For AlGa4As3P2 (R3m), the biaxial strain in the (0001) plane is varied until the band gap reaches 0.93 eV within 0.01 eV. Each run is an LDA calculation in VASP 6.6.1. At present, the runs are limited to -1, -0.5, 0, +0.5 and +1 %.

At 0 %, the starting run gives 0.90 eV. The value is below the target. With only one run, the direction is not yet known, so +0.5 % is tried next and gives 0.85 eV.

The last two runs, joined by a straight line, point to about −0.30 %. The nearest setting available is −0.5 %, and it gives 0.94 eV. The run at −0.5 % meets the target with 0.94 eV. In total, three runs were needed.